Share of Te replaced by Se as a control on the lattice parameter b of GeSn2Te4 (C2/m)

Calculations with r2SCAN in the unnamed plane-wave code serve to locate the share of Te replaced by Se at which GeSn2Te4 (C2/m) reaches a lattice parameter b of 4.058 Å, within 0.010 Å. The available settings were limited to 0, 25, 50, 75 and 100 %.

At 25 %, the first run yields 4.129 Å. This is too high, and one run does not show which way to go, so a second run is made at 50 %. It gives 4.064 Å. That result lies close enough to 4.058 Å, so no further run is needed.